Among 10 crystals with the rutile structure, a crystal with a bulk modulus of 97 GPa, within 5 GPa, is sought. Candidates are calculated one after the other with PET-OMat-S in UPET 0.3.1. Earlier calculations provide the mean nearest-neighbour distance of every candidate, as shown below.

```
candidate  mean nearest-neighbour distance (Å)
GeO2                                    1.8987
CoF2                                    2.0514
NiF2                                    2.0228
NbO2                                    2.0436
FePb2                                   2.6072
TiO2                                    1.9622
HfO2                                    2.0951
CoGe2                                   2.3028
ZrO2                                    2.1161
MnF2                                    2.1478
```

Earlier results for crystals with the rutile structure show that those with a larger mean nearest-neighbour distance mostly have a lower bulk modulus. This trend is used to guide the choice of candidates. A first calculation was made for NiF2, giving 109 GPa. The last result lies above the target, which points to a crystal with a larger mean nearest-neighbour distance. CoF2, at 2.0514 Å, produces 97 GPa. The result matches the target, 97 GPa, and this crystal is accepted. The search is completed after two runs.